Task: find which of 15 crystals of space group Cm has an effective hole mass of 0.483 mₑ, within 0.020 mₑ. Effective hole mass is calculated one candidate at a time with PBE+D3(BJ) in CP2K 2026.2.

The candidates and their minimum direct gaps, from earlier calculations:

| candidate | minimum direct gap (eV) |
|---|---|
| GaIn5Se6 | 0.318 |
| In6Se5S | 0.359 |
| Sb6Te6Se2S | 0.325 |
| Al2AsP | 1.746 |
| MgZn2CdO4 | 0.720 |
| Ga5InTe6 | 0.684 |
| In3TeSeS | 0.368 |
| MgZn2CdS4 | 1.919 |
| Al4As3P | 1.732 |
| AlInBAs3 | 0.470 |
| SnSeS | 0.865 |
| Al4SbAs2P | 1.025 |
| GaIn3Se4 | 0.305 |
| Ga2TeSe | 0.663 |
| Al3Ga3SbAs5 | 0.525 |

Earlier results for crystals of space group Cm mostly pair a larger minimum direct gap with a larger effective hole mass. The next candidate is chosen on that basis. The search starts with Ga5InTe6: effective hole mass is 0.251 mₑ. The value is too low. Al4As3P, whose minimum direct gap is larger at 1.732 eV, gives 0.268 mₑ. MgZn2CdS4 follows, chosen for its larger minimum direct gap of 1.919 eV. Result: 0.472 mₑ. That meets the target within the tolerance. This crystal is the one sought, and the search ends here.